The aim was to find the pressure at which the volume per atom of BaAl2SnO6 (P4/mmm) reached 10.033 Å³, within 0.030 Å³. Each run was a PBEsol calculation in VASP. The calculations could be set up only at the following settings: 0, 4, 8 and 12 GPa.

The search began at 4 GPa, which gave 10.431 Å³. The last value was too high. The next setting, 12 GPa, was taken from the side indicated by the fact that pressure lowers the volume per atom, and the run gave 10.041 Å³. The result matched the target of 10.033 Å³ within the tolerance, and no further runs were made.